It was to be determined at which biaxial strain in the (001) plane the volume per atom of Ba2IrO4 (I4/mmm) comes to 15.3 Å³ within 0.1 Å³. Calculations were performed with the unnamed code at the r2SCAN level. Calculations can be performed only at the following settings: -1, 0, +1 and +2 %.

The search was started at -1 %. The result was 15.1 Å³.

So far the result is too low. It is known that stretching a crystal usually gives it more volume. Accordingly, +1 % is chosen as the next setting, and 15.6 Å³ is obtained.

The last two results, joined by a straight line, place the target at about -0.2 %. At 0 %, the nearest setting available, 15.3 Å³ was obtained.

The target of 15.3 Å³ is thus met within the tolerance, and the search is ended after three runs.

A record of the runs, in the order in which they were made, is given below.

```
strain (%)  volume per atom (Å³)
-1                          15.1
1                           15.6
0                           15.3
```